Screening crystals of space group R3 for a chosen minimum direct gap

Which of 11 crystals of space group R3 has a minimum direct gap of 2.793 eV, within 0.100 eV? The search answers this by calculating one candidate at a time with PBE in Quantum ESPRESSO 7.5.

The table shows the mean nearest-neighbour distance for each candidate. These values were obtained in earlier calculations.

```
candidate,mean nearest-neighbour distance (Å)
Li2HfWSe6,2.521
LuGaIn2O6,2.075
Sc5AlN6,2.058
Na3TaH6O7,1.469
Li2NbVO6,1.853
NaLiTaNbS6,2.387
ScBBi2O6,1.821
Hf3Ge3N8,1.911
Li2TiMoO6,1.869
LaLuAl2O6,1.984
Sc2AlGaS6,2.460
```

Among crystals of space group R3, a larger mean nearest-neighbour distance mostly goes with a smaller minimum direct gap. The search uses this to pick candidates.

The first candidate is LuGaIn2O6. Its minimum direct gap comes out as 2.083 eV. The value is below the target. The next candidate should have a smaller mean nearest-neighbour distance. Hf3Ge3N8 has 1.911 Å, and it gives 1.249 eV. The result for Hf3Ge3N8 departs from the expected trend. The mean nearest-neighbour distance does not account for everything. Further candidates follow. Since the value falls short of the target, the next candidate should have a smaller mean nearest-neighbour distance. This is Na3TaH6O7, at 1.469 Å, which yields 4.691 eV. A straight line through the last two results puts the target at a mean nearest-neighbour distance of about 1.713 Å. Among the remaining candidates, ScBBi2O6 comes nearest, at 1.821 Å. It gives 3.496 eV. This result is too high. A crystal with a larger mean nearest-neighbour distance is therefore next. This is Li2TiMoO6, with a mean nearest-neighbour distance of 1.869 Å. It gives 2.785 eV. This value is close enough to the target. No further crystal is checked.